## Target volume per atom of SiGe (P-3m1): determination of the required biaxial strain in the (0001) plane

Sought is the biaxial strain in the (0001) plane at which SiGe (P-3m1) has a volume per atom of 21.83 Å³, within 0.06 Å³. Calculations with r2SCAN in GPAW are used. The settings available for runs are limited to 0, +1, +2 and +3 %.

At 0 %, a value of 21.45 Å³ is obtained. It is known that stretching a crystal usually gives it more volume. With the current value too low, +1 % was therefore chosen next, and 21.83 Å³ was obtained. With this, 21.83 Å³ is matched within the tolerance after two runs, and the search is closed.